Matching a required formation energy within a set of crystals that contain scandium

The question considered is which of 12 crystals that contain scandium reaches a formation energy of −0.4133 eV/atom, with a tolerance of 0.1000 eV/atom. The formation energy is computed candidate by candidate, with PBEsol in the unnamed code. The table below lists, for each candidate, the mean nearest-neighbour distance obtained in earlier calculations.

| candidate | mean nearest-neighbour distance (Å) |
|---|---|
| ScAlInAs3 (Imm2) | 2.5471 |
| SrSc2SnO6 (R32) | 2.0303 |
| Sc3AlInN5 (R3m) | 2.1961 |
| Sc2AsO (R-3m) | 2.4013 |
| Sc2Al2Ga2InN7 (Imm2) | 2.1111 |
| ScNbS4 (I-4) | 2.3004 |
| YSc4InN6 (Pm) | 2.2330 |
| SrSc2HfO6 (R32) | 2.0362 |
| ScTaO4 (Pnc2) | 1.9491 |
| LiScO2 (R-3m) | 1.8512 |
| Sc3Al2N5 (C2/m) | 2.1128 |
| YScSi2O7 (C2/m) | 1.7287 |

The choice of candidate is guided by earlier results for crystals that contain scandium: where the mean nearest-neighbour distance is larger, the formation energy is mostly higher as well.

YScSi2O7 is taken first. Its formation energy comes out as −3.2766 eV/atom. Too low, so the search moves to a larger mean nearest-neighbour distance. Sc2AsO, with 2.4013 Å, gives −2.0317 eV/atom. Since the result is below target, ScAlInAs3 is chosen for its larger mean nearest-neighbour distance of 2.5471 Å. It gives −0.4419 eV/atom. As the result falls within the tolerance, this crystal is the one the search was for.